We searched 15 crystals of space group C2/c for a minimum direct gap of 1.2 eV within 0.2 eV, calculating one candidate at a time with PBEsol in VASP 6.6.1.

Known values of the mean atomic mass for the candidates:

\begin{tabular}{lr}
\hline
candidate & mean atomic mass (u) \\
\hline
Li2TiO3 & 18 \\
Au2GeO2 & 100 \\
LaNbO4 & 49 \\
MgTi2ZnO6 & 28 \\
SrAl4O7 & 26 \\
CaMgSi2O6 & 22 \\
AlCuSi2O6 & 24 \\
K2CO3 & 23 \\
InAuS3 & 82 \\
CdP2O6 & 30 \\
LiTaGeO5 & 43 \\
RbSbO2 & 60 \\
ZnAg2C4S4N4 & 34 \\
RbLiF2 & 33 \\
BiO2 & 80 \\
\hline
\end{tabular}

Following earlier results for crystals of space group C2/c, in which a higher mean atomic mass mostly came with a smaller minimum direct gap, the choice is made accordingly.

First up is LaNbO4: 3.8 eV.

Since the value is too high, we pick Au2GeO2 with its higher mean atomic mass (100 u) and obtain 0.9 eV.

Below the target, hence InAuS3 next, whose mean atomic mass of 82 u is lower. Result: 0.6 eV.

InAuS3 took the value further from the target despite its mean atomic mass, so the rule of thumb has limits here. We continue. Since the value is too low, we pick BiO2 with its lower mean atomic mass (80 u) and obtain 1.3 eV.

The result is within tolerance, so this is the crystal sought, and the search ends after four runs.